**Biaxial strain in the (001) plane needed for a chosen mean nearest-neighbour distance in VCo2NiSi2 (Pmc2_1)**

Target: a mean nearest-neighbour distance of 2.3179 Å for VCo2NiSi2 (Pmc2_1), within 0.0008 Å. Setting: biaxial strain in the (001) plane. Method: SevenNet-0 in SevenNet. The available settings are limited to 0, +0.8, +1.6 and +2.4 %.

First up is 0 %, giving 2.3030 Å. So far the result is too low, and stretching a crystal usually moves its atoms apart. That points to +1.6 %, and the run there gives 2.3135 Å. Drawing a straight line through the last two results puts the target near +2.27 %. We run the nearest available setting, +2.4 %, and get 2.3184 Å. That is within tolerance of the target, so the search stops here after three runs.